For BP (zinc blende), we look for the pressure that brings the minimum direct gap to 4.25 eV, allowing a tolerance of 0.04 eV. Each run is an r2SCAN calculation in the unnamed plane-wave code. Keep in mind that runs are possible at -2, -1, 0, 1.8, 3, 4.2, 7, 9, 15, 18, 30, 45, 50, 60, 75 and 100 GPa and at no other settings.

Our starting point is 18 GPa. There the result is 3.76 eV.

This is too low, and a single run does not tell us which way to go, so we make a second run at −1 GPa. It gives 3.59 eV.

A linear estimate from the last two runs points to about 72.8 GPa. The nearest setting we can use is 75 GPa, and it gives 4.24 eV.

That lies close enough to the target of 4.25 eV, and the search is complete after three runs.